At what pressure does the density of BaV2PbSe6 (P-6m2) come to 6.44 g/cm³, within 0.04 g/cm³? This is settled by calculations with VASP 6.6.1 using PBE. Because runs can be performed only at 0, 2, 4 and 6 GPa, the discussion that follows is confined to these settings.

The first run, at 0 GPa, gives 6.18 g/cm³.

The result so far was too low, and since pressure raises the density, the next run used 2 GPa, which gave 6.45 g/cm³.

This value is within the tolerance of the target, so no further runs were needed, and the search was complete after two runs.